Screening sheets that contain bismuth by ionisation energy

This search goes through 8 sheets that contain bismuth for an ionisation energy of 5.190 eV, within 0.010 eV. LDA calculations in CP2K 2026.2 treat one candidate at a time. Before these calculations, each structure was relaxed with r2SCAN+D3(BJ). Below is the band gap for each candidate, as found in earlier calculations.

| candidate | form | band gap (eV) |
|---|---|---|
| Bi5SbTe9 | single layer | 0.77 |
| In2Bi2Sb2Te9 | 2 layers | 0.26 |
| Bi2Sb2Te5Se | 3 layers | 0.32 |
| BiSb5Te9 | single layer | 0.67 |
| GeBiTe3 | 3 layers | 0.49 |
| AgBiP2Se6 | 2 layers | 1.21 |
| Bi2Te3 | 3 layers | 0.52 |
| Bi3SbTe6 | single layer | 0.79 |

Among sheets that contain bismuth, a larger band gap has mostly gone with a higher ionisation energy in earlier results. The choice follows this trend.

1. First: AgBiP2Se6. Result: 5.514 eV.
2. Too high. Next comes GeBiTe3, with a smaller band gap of 0.49 eV. Result: 5.193 eV.

A match. Search finished after two runs.